Goal: a strain normal to the plane of 0.749 % for BaS (rock salt), within 0.100 %, set by biaxial strain in the (111) plane. All runs are PBEsol calculations in Quantum ESPRESSO 7.5. Only the following settings are available for runs: -1.5, -0.75, +0.75 and +1.5 %.

The search begins at +0.75 %, with a result of −0.733 %. A crystal that is stretched in a plane usually gets thinner across it. As the value is too low, −1.5 % is the next setting to try. It gives 1.439 %.

From a straight line through the last two points, the target lies near −0.79 %. At −0.75 %, the nearest setting, the result is 0.724 %. The search ends at −0.75 %: 0.724 % meets 0.749 %, after three runs.

For reference, the runs described above are tabulated below in chronological order.

\begin{tabular}{lr}
\hline
strain (\%) & normal strain (\%) \\
\hline
0.75 & -0.733 \\
-1.5 & 1.439 \\
-0.75 & 0.724 \\
\hline
\end{tabular}